The biaxial strain in the (0001) plane is sought at which the mean nearest-neighbour distance of NbN (WC type) comes to 2.2071 Å, within 0.0020 Å. The mean nearest-neighbour distance is calculated with LAK in VASP. Restriction: the setting is limited to -4.5, -3, -1.5 and 0 %.

At 0 %, the first run gives 2.2504 Å. The value so far is too high. Since stretching a crystal usually moves its atoms apart, the next setting is -1.5 %, on the side this indicates. It gives 2.2355 Å. The linear estimate is about -4.4 %, and the nearest setting available is -4.5 %. It gives 2.2079 Å. This is within the tolerance, and the search ends.